A target maximum zone-centre phonon frequency without LO shift among crystals that contain scandium

The aim is a crystal with a maximum zone-centre phonon frequency without LO shift of 220 cm⁻¹, within 20 cm⁻¹, chosen from 13 crystals that contain scandium. Candidates are calculated one by one with r2SCAN in the unnamed plane-wave code. From earlier calculations I already know the mean nearest-neighbour distance of each candidate:

\begin{tabular}{lrr}
\hline
candidate & structure & mean nearest-neighbour distance (Å) \\
\hline
Sc3NbN4 & Pm-3m & 2.226 \\
YSc4InN6 & Cm & 2.253 \\
YSc3InN5 & Imm2 & 2.270 \\
ScAlO3 & R3c & 1.910 \\
ScAgO2 & P6\_3/mmc & 2.085 \\
Y2ScAu3O6 & C2/m & 2.076 \\
ScNbSn2O6 & P4/mmm & 2.134 \\
ScVO4 & I4\_1/a & 1.804 \\
NaSc2HgTe4 & P4/mmm & 3.003 \\
Sc3In2N5 & I4/mmm & 2.249 \\
Sc3AgN & Pm-3m & 2.393 \\
ScAsO4 & I-4 & 1.723 \\
Sc2GaN3 & P-3m1 & 2.192 \\
\hline
\end{tabular}

Earlier results for crystals that contain scandium show that those with a larger mean nearest-neighbour distance mostly have a lower maximum zone-centre phonon frequency without LO shift. I use this to guide my choice.

My first choice is ScVO4, with a result of 839 cm⁻¹. Since the value lies above the target, I choose a crystal with a larger mean nearest-neighbour distance. This is Sc3AgN (2.393 Å), which gives 424 cm⁻¹. Too high, then. I move to NaSc2HgTe4, whose mean nearest-neighbour distance is larger at 3.003 Å, and get 215 cm⁻¹. This is near enough to 220 cm⁻¹, and I take this crystal as the one sought.